The effective electron mass of 12 crystals that contain zinc is calculated one by one with PBEsol in VASP 6.6.1 until one comes to 0.234 mₑ within 0.020 mₑ.

Earlier calculations provide the minimum direct gap for all candidates, as shown here.

| candidate | structure | minimum direct gap (eV) |
|---|---|---|
| MgZnW2O8 | P2 | 3.1 |
| Zn2SiH2O5 | Imm2 | 3.4 |
| Mg5ZnO6 | Cmmm | 3.8 |
| Mg4ZnHgO6 | P-3m1 | 1.2 |
| MgZnF4 | Cmmm | 4.8 |
| Zn5TeSeS3 | Imm2 | 1.1 |
| ZnSnSeS | P3m1 | 0.7 |
| SrZnF4 | P4/mmm | 4.1 |
| Mg3ZnF8 | Pmmm | 5.3 |
| Zn4CdS5 | R3m | 1.5 |
| Zn3Cd2HgS6 | P3m1 | 0.7 |
| Zn3Be2Se4S | I-4m2 | 1.9 |

Within crystals that contain zinc, earlier data link a larger minimum direct gap with a larger effective electron mass in most cases. This guides the choice, and the rule is not applied beyond crystals that contain zinc.

A first calculation for Zn4CdS5 yields 0.159 mₑ.

Too low: the search moves to a larger minimum direct gap, choosing MgZnW2O8 (3.1 eV). The result is 1.711 mₑ.

By linear estimate from the last two results, the target lies near a minimum direct gap of 1.6 eV. The closest remaining candidate, Zn3Be2Se4S at 1.9 eV, gives 0.176 mₑ.

No untried candidate has a minimum direct gap between 1.9 eV and 3.1 eV, the interval indicated by the search rule and the results obtained. The search stopped after three runs. Closest value: 0.176 mₑ, for Zn3Be2Se4S.